This section searches 9 crystals of space group C2/m for a maximum zone-centre phonon frequency without LO shift of 104.7 cm⁻¹, with a tolerance of 20.0 cm⁻¹. We compute the maximum zone-centre phonon frequency without LO shift of one candidate after another with PBE in Quantum ESPRESSO 7.5.

The table below gives the known mean atomic mass of each candidate.

```
candidate  mean atomic mass (u)
Sc4AlN5                      28
Li2ScBiS4                    50
ScInN2                       47
MgV2O6                       25
GePbBr4                     100
YScIn2N4                     52
HfSi3O8                      33
Y2ScInN4                     49
MgZnO2                       30
```

The choice of the next candidate follows a trend seen in earlier results for crystals of space group C2/m: a higher mean atomic mass mostly comes with a lower maximum zone-centre phonon frequency without LO shift.

A first calculation, for HfSi3O8, returns 858.2 cm⁻¹. Too high a value calls for a higher mean atomic mass. With 100 u, GePbBr4 fits, and its calculation yields 115.5 cm⁻¹. This is the crystal the search looks for, and the search ends after two runs.